This memo records a search for the strain along [001] under uniaxial stress at which BaSrTi2O6 (Pmm2) has a volume per atom of 12.619 Å³, within 0.010 Å³, using PET-MAD-S 1.6 in UPET. The accessible settings are limited to 0, +0.8, +1.6 and +2.4 %.

Starting at 0 %, the calculation gives 12.466 Å³. The current value is too low. Since stretching a crystal usually gives it more volume, the next run uses +1.6 %. It gives 12.616 Å³. This satisfies the tolerance, so no further runs are needed. Total: two runs.